The work function of 10 films that contain niobium is calculated one by one with PBEsol in VASP 6.6.1 until one comes within 0.1 eV of 3.5 eV.

The following table lists the mean nearest-neighbour distance of each candidate, taken from earlier calculations.

| candidate | crystal structure | film | mean nearest-neighbour distance (Å) |
|---|---|---|---|
| TaNbAs4(010) | Cm | 10.1 Å | 2.5604 |
| HfNb2CN2(001) | Immm | 4.7 Å | 2.1553 |
| Nb2Ge3O10(001) | – | 7 Å, Nb at the surface | 1.8946 |
| TiNb3CN3(11-20) | R3m | 7.7 Å | 2.0497 |
| NbWMoSi6(100) | Fmm2 | 4.6 Å | 2.5156 |
| TaNbN(11-20) | P3m1 | 4.7 Å | 2.0573 |
| NbW4(110) | I4/mmm | 6.7 Å | 2.6760 |
| NbVCN(11-20) | P3m1 | 5.8 Å | 1.9838 |
| NbAs2(100) | C2/m | 12.2 Å | 2.6108 |
| Nb2CrFe(110) | P4/mmm | 4.3 Å | 2.4358 |

Among films that contain niobium, a larger mean nearest-neighbour distance has mostly gone with a larger work function in earlier results, and the search uses this as a guide.

1. The search starts with Nb2Ge3O10(001), which gives a work function of 2.9 eV.
2. With the value too low, a candidate with a larger mean nearest-neighbour distance follows. HfNb2CN2(001), whose mean nearest-neighbour distance is 2.1553 Å, gives 3.7 eV.
3. A straight line through the last two results puts the target at a mean nearest-neighbour distance of about 2.0901 Å. Of the candidates left, TaNbN(11-20) comes nearest (2.0573 Å), and it gives 3.6 eV.

This crystal is the one that was looked for, and the search ends after three runs.